The question was which pressure brings the mean nearest-neighbour distance of Ni3PdSiGe (Pmma) to 2.3631 Å, give or take 0.0010 Å. I answered it with r2SCAN runs in VASP. Keep in mind that the settings are limited to 0, 1.5, 3, 4.5 and 6 GPa.

I began with a run at 0 GPa. It came out at 2.3688 Å.
The value so far is too high. We know that pressure usually brings the atoms closer together. So I tried 1.5 GPa next. It gives 2.3633 Å.
This lies within the tolerance of the target. The search took two runs.